The search covers 15 crystals that contain selenium and seeks a minimum direct gap of 0.74 eV, within 0.06 eV. Each step is one r2SCAN calculation in GPAW. All calculations use structures relaxed earlier with PBEsol.

The table lists the known mean atomic mass of each candidate.

```
candidate    structure  mean atomic mass (u)
Mg3Te2Se         P-6m2                  67.8
Rb2Pd3Se4         Fddd                  89.6
SrLi4Se2Cl2     P4/mmm                  38.2
Ba2InSbSe5      Cmc2_1                 100.7
NaBiTeSe           R3m                 109.6
ZnHgSeS           P3m1                  94.3
Sc2GaInSe6          R3                  74.8
Cd4Se3S             Pm                  89.8
Mg3Zn2CdSe6       P3m1                  65.8
ZnCd2Se3          Imm2                  87.9
OsSe2             Pnnm                 116.1
Pb2TeSe         P4/mmm                 155.2
CdSe          wurtzite                  95.7
Zn2TeSe            R3m                  84.3
ZnCd3Te2Se2         Pm                 102.0
```

For crystals that contain selenium, a higher mean atomic mass has mostly gone with a smaller minimum direct gap in earlier results, and the choice follows this.

First candidate: Mg3Te2Se, with 1.86 eV. The value exceeds the target, so the choice moves to a higher mean atomic mass. NaBiTeSe (109.6 u) gives 1.77 eV. To lower the result, the next crystal has a higher mean atomic mass: Pb2TeSe, 155.2 u, giving 0.23 eV. Too low, so next a crystal with a lower mean atomic mass: OsSe2, at 116.1 u. It gives 0.76 eV. This matches the target of 0.74 eV, so this crystal is the one sought. The search ends after four runs.